### Matching a wanted Fermi velocity within crystals of space group P3m1

Out of 8 crystals of space group P3m1, which has a Fermi velocity of 2.342 ×10⁵ m/s, within 0.090 ×10⁵ m/s? I computed candidates one after another with PBE in Quantum ESPRESSO. Geometries come from an earlier relaxation with PBEsol. The mean atomic mass is already known for each candidate:

```
candidate  mean atomic mass (u)
Mn2PCl                       44
Ni2TeO                       65
HfMoCN                       75
Co2SO                        41
CoCu                         61
NiTeSe                       88
CoNiPd                       75
CoNiCu                       60
```

For crystals of space group P3m1, previous calculations show mean atomic mass and Fermi velocity mostly rising together: a higher mean atomic mass, a higher Fermi velocity. The choice follows from that.

Starting with NiTeSe: 5.468 ×10⁵ m/s. Since the value is too high, the next candidate is Co2SO, whose mean atomic mass is lower (41 u). Result: 2.384 ×10⁵ m/s. That is the one, so no further candidates need to be checked.